Which of 11 crystals that contain gallium comes to a volume per atom of 26.4 Å³, within 0.6 Å³, was determined through successive PET-OMat-S calculations in UPET 0.3.1, one candidate per run.

For all candidates, the mean atomic mass is known beforehand, as shown below.

| candidate | structure | mean atomic mass (u) |
|---|---|---|
| Ga4BiAs3 | Pmm2 | 89.08 |
| Al2Ga2SbAsP2 | P-4 | 56.51 |
| AlGaAsP | Pm | 50.65 |
| GaCu6Bi | Pmm2 | 82.50 |
| AlGa3Sb4 | Cm | 90.40 |
| TaGaO4 | C2/m | 52.44 |
| Ga6AsP5 | P3m1 | 54.01 |
| GaIn5As2P4 | P1 | 76.46 |
| Al3Ga2As3P2 | Cm | 50.71 |
| CsRb3Ga4S8 | C2 | 57.79 |
| VGaSb4O10 | Cm | 47.98 |

The choice was guided by earlier results for crystals that contain gallium, in which a higher mean atomic mass usually accompanied a larger volume per atom.

The first candidate is TaGaO4, whose volume per atom comes out as 12.9 Å³. Since the value falls short of the target, the next candidate is Ga4BiAs3, whose mean atomic mass is higher at 89.08 u. Its result is 26.1 Å³. Its result meets the target of 26.4 Å³ within the tolerance, which identifies it as the crystal sought.